**Co2Ni2GePb (P3m1) and the pressure needed for a target volume per atom**

This search asks which pressure gives Co2Ni2GePb (P3m1) a volume per atom of 12.769 Å³, to within 0.040 Å³. Each step is a PBEsol calculation in VASP 6.6.1. Each candidate setting must come from this list: 0, 2.5, 5 and 10 GPa.

At 0 GPa, the calculation returns 12.967 Å³.

The value so far is too high. Since pressure lowers the volume per atom, the next run moves to 2.5 GPa, which gives 12.750 Å³.

The value falls inside the tolerance around the target, which ends the search after two runs.